We want the pressure at which Li2O (antifluorite) has a density of 2.241 g/cm³, with a tolerance of 0.020 g/cm³. Each run is a PET-MAD-S 1.6 calculation in UPET. For this question, the set of allowed settings is fixed: 0, 4, 8, 12 and 16 GPa.

At 4 GPa, the first run gives 2.166 g/cm³.

At this point the result is too low. It is known that pressure raises the density. Applying this, the next setting is 8 GPa, and the run gives 2.250 g/cm³. This lies within the tolerance around the target, and the search is complete after two runs.